Among 14 crystals of two elements, the search looks for a minimum direct gap of 1.23 eV, within 0.20 eV. Each candidate receives its own calculation with PBEsol in VASP 6.6.1.

The following table gives the formation energy of each candidate from earlier calculations.

| candidate | structure | formation energy (eV/atom) |
|---|---|---|
| SiSe2 | P3_121 | -0.298 |
| Sn3N4 | P31c | 0.187 |
| FeP2 | Pnnm | -0.685 |
| SiGe7 | C2/m | 0.009 |
| Bi2O3 | Fdd2 | -1.210 |
| In2O3 | Pnma | -1.475 |
| Na2S3 | Cmc2_1 | -0.694 |
| Si5Ge7 | Pm | 0.013 |
| HfS2 | Fd-3m | -1.599 |
| ZrO2 | I4/m | -3.416 |
| WO3 | P4/nmm | -2.207 |
| BiF3 | Pnma | -2.457 |
| Si2C3 | C2/m | 0.589 |
| TiO2 | P3_221 | -3.038 |

In earlier results for crystals of two elements, the minimum direct gap is mostly smaller when the formation energy is higher. The candidates are chosen with this in mind.

1. A calculation for Bi2O3, the first candidate, gives a minimum direct gap of 1.92 eV.
2. Since the value lies above the target, the search picks Na2S3, whose formation energy of -0.694 eV/atom is higher. It gives 1.35 eV.

This matches the target of 1.23 eV, and the search ends after two runs.